Which of the crystals of space group C2/m reaches the wanted effective hole mass

Among 11 crystals of space group C2/m, one with an effective hole mass of 0.44 mₑ (tolerance 0.07 mₑ) is wanted. Candidates are calculated singly with r2SCAN in VASP. Known values of band gap from earlier calculations are collected here for all candidates.

```
candidate,band gap (eV)
Mg2P2O7,6.382
YGaN2,2.018
Al2AgAuO4,1.313
La2AlCu3O6,2.345
Mg2TiGeO6,2.671
ZrHf2GeO8,2.954
Sc5Al3N8,0.893
LiGaSiO4,4.370
Y6ScInN8,0.924
Cs2GeSe3,2.041
Y2Sc4Al3InN10,1.415
```

For crystals of space group C2/m, earlier results link a larger band gap to a larger effective hole mass in most cases. This trend guides which candidate is tried next.

Starting with Y2Sc4Al3InN10, we obtain an effective hole mass of 0.56 mₑ. Above the target, so the search turns to a smaller band gap. Al2AgAuO4, at 1.313 eV, yields 0.50 mₑ. This crystal matches the target of 0.44 mₑ, and the search ends after two runs.